The question was at which share of Sc replaced by Y the lattice parameter a of Sc3AlInN5 (Imm2) reached 3.163 Å, within 0.009 Å. It was answered with PBEsol calculations in VASP. Runs were available for 0, 33.3, 66.7 and 100 %, and only for these.

Starting at 66.7 %, the calculation returned 3.232 Å. Too high so far. The direction could not be told from one run, so a run at 0 % was added, which gave 3.126 Å. A linear estimate from the last two runs put the target at about 23 %. The run was made at 33.3 %, the closest setting available, and gave 3.167 Å. The result lay within the tolerance of the target, so no further runs were made.